Biaxial strain in the (0001) plane as a route to a target mean nearest-neighbour distance in Ga5InN6 (P3m1)

The question here is the biaxial strain in the (0001) plane at which Ga5InN6 (P3m1) attains a mean nearest-neighbour distance of 1.954 Å, within 0.001 Å, and it is answered by calculations with PET-MAD-S 1.6 in UPET. Runs could be performed at -1, -0.5, 0, +0.5 and +1 % and at no other settings.

To begin with, a run at 0 % gives 1.958 Å.

Here the value was too high, and stretching a crystal usually moves its atoms apart. The next setting chosen on that basis was -1 %, giving 1.954 Å. The result falls within the tolerance, which concluded the search.